### The density of crystals that contain selenium and selection of a candidate with the target value

The aim was to find which of 11 crystals that contain selenium has a density of 7.6 g/cm³ to within 0.1 g/cm³. Candidates were calculated one after another with CP2K at the LDA level. For each candidate, the mean atomic mass is already known and is given in the table below.

```
candidate             mean atomic mass (u)
InSb3Se3S3 (R3m)                     81.32
Cd4Te2SeS (Pm)                      101.98
ZnHgSe2 (P6_3mc)                    105.98
Cd2TeSe (I-42d)                     107.85
HgAl2Se4 (I-4)                       81.49
Zn2CdHgSe2S2 (Pm)                    83.23
Y2Se3 (P-3m1)                        82.95
Ge2Sn2TeSe3S4 (P3m1)                 72.95
SiSe2 (P3_121)                       62.01
SnPbSe2 (P4/mmm)                    120.96
GaIn2Se3 (C2/m)                      89.38
```

The choice of the next candidate was based on earlier results for crystals that contain selenium, according to which a higher mean atomic mass is mostly accompanied by a higher density. The search was started with GaIn2Se3, giving 6.1 g/cm³. As the value was too low, Cd2TeSe was taken next because of its higher mean atomic mass of 107.85 u. A value of 5.9 g/cm³ was obtained. The value for Cd2TeSe runs against the assumed trend and lies further from the target, which shows that more than the mean atomic mass is involved. Further candidates were considered. A crystal with a higher mean atomic mass was required, since the result was too low. For SnPbSe2, with 120.96 u, the calculation yielded 7.6 g/cm³. Agreement within the tolerance was thereby obtained, and the search among the crystals was ended after three runs.